**Searching crystals of two elements for a target density**

Which of 11 crystals of two elements has a density of 13.073 g/cm³, within 0.300 g/cm³? The density is calculated for one candidate at a time. The calculations use PBE in GPAW. The table below shows the known mean atomic mass of each candidate.

```
candidate,mean atomic mass (u)
MnAl (CsCl type),41
InAg2 (P6_3/mmc),110
Mn5Si3 (P6_3/mcm),45
BN (zinc blende),12
AlAs (wurtzite),51
GeSn (Pmm2),96
GeSn (Fmmm),96
Fe3Pd5 (Pmm2),87
HgS (zinc blende),116
TaCu (P4/nmm),122
BePd (CsCl type),58
```

Earlier results cover crystals of two elements. In them, the density is mostly higher where the mean atomic mass is higher. This helps decide which candidate to try. The first candidate is BN. Its density comes out at 3.467 g/cm³. Too low. The next candidate needs a higher mean atomic mass. That is TaCu, at 122 u. Its result is 13.146 g/cm³. That is close enough to 13.073 g/cm³. So this crystal is the answer. It took two runs.